The question is which biaxial strain in the (0001) plane brings the minimum direct gap of MoTeSe (P-6m2) to 0.68 eV, within 0.02 eV. Calculations with LDA in GPAW 26.7.0 answer it. The calculations use structures relaxed earlier with rev-vdW-DF2. The available settings are limited to -2.4, -1.2, 0, +1.2 and +2.4 %.

Run 1 at +1.2 % yields 0.45 eV. The value is too low, and one run does not show the direction. A second run at +2.4 % gives 0.35 eV. From a straight line through the two latest results, the target is expected near -1.6 %. At -1.2 %, the nearest setting available, the result is 0.68 eV. This meets the target of 0.68 eV within tolerance, so no further runs are needed.